### Solving for the biaxial strain in the (001) plane at which ScNiSb (half-Heusler) reaches a target minimum direct gap

The biaxial strain in the (001) plane is varied for ScNiSb (half-Heusler). The aim is a minimum direct gap of 1.245 eV, with a tolerance of 0.007 eV. SIESTA 5.4.2 computes each run with vdW-DF-cx. We can run the calculation at 0, +0.75, +1.5 and +2.25 %, and at no other setting.

A run at 0 % comes first. It returns 1.301 eV. An extreme setting was tried first. The value there is too high. Only one direction is left open. Setting +0.75 % is run next. It yields 1.285 eV.

From the last two runs, a straight line gives about +2.62 %. We take +2.25 %, the nearest setting. It returns 1.158 eV. The linear estimate from the last two runs is about +1.22 %. We run the nearest setting, +1.5 %. The result is 1.242 eV. The target of 1.245 eV is met within the tolerance. The search stops here.

All runs from the steps above are collected below in the order in which they were made.

\begin{tabular}{lr}
\hline
strain (\%) & minimum direct gap (eV) \\
\hline
0 & 1.301 \\
0.75 & 1.285 \\
2.25 & 1.158 \\
1.5 & 1.242 \\
\hline
\end{tabular}